### Screening films with (11-20) faces by ionisation energy

Among 13 films with (11-20) faces, we seek one whose ionisation energy is 5.46 eV within 0.10 eV, calculating candidates one by one with PBE in VASP 6.6.1.

Earlier calculations give the band gap of each candidate, as listed in the table below.

| candidate | crystal structure | film | band gap (eV) |
|---|---|---|---|
| AlGaIn2P4(11-20) | P3m1 | 8.1 Å | 1.8 |
| NaSbSeS(11-20) | R3m | 10.2 Å | 1.1 |
| BaCd2BiSb(11-20) | P3m1 | 9.9 Å | 0.4 |
| MgTiO3(11-20) | R-3 | 5.1 Å | 3.1 |
| GaAlSb2(11-20) | P3m1 | 8.8 Å | 1.0 |
| LiGaSe2(11-20) | R3m | 6.1 Å | 1.4 |
| RbKGeF6(11-20) | P3m1 | 11.7 Å | 5.3 |
| SrTiNi2Sb2(11-20) | R3m | 4.3 Å | 0.4 |
| NaBiTeSe(11-20) | R3m | 4.4 Å | 1.7 |
| Ga3AsP2(11-20) | P3m1 | 3.9 Å | 1.8 |
| In5SbAsP3(11-20) | R3m | 8.7 Å | 0.9 |
| GaInBiAs(11-20) | R3m | 4.5 Å | 1.0 |
| Zn5Se2S3(11-20) | R3m | 5.9 Å | 2.4 |

Among films with (11-20) faces, a larger band gap has generally gone together with a higher ionisation energy in earlier results. The search makes use of this.

1. The first candidate is GaAlSb2(11-20), whose ionisation energy comes out at 4.90 eV.
2. The next candidate, NaBiTeSe(11-20), has a larger band gap, namely 1.7 eV, since the last result was too low. Its value is 4.83 eV.
3. That NaBiTeSe(11-20) moves the result away from the target indicates that the band gap is only a partial guide. The search is continued. To raise the result, a candidate with a larger band gap is needed, and Zn5Se2S3(11-20) (2.4 eV) is calculated next, giving 6.03 eV.
4. The next candidate, AlGaIn2P4(11-20), has a smaller band gap, namely 1.8 eV, since the last result was too high. Its value is 5.53 eV.

The target of 5.46 eV is reached by AlGaIn2P4(11-20), at 5.53 eV, after four runs in all.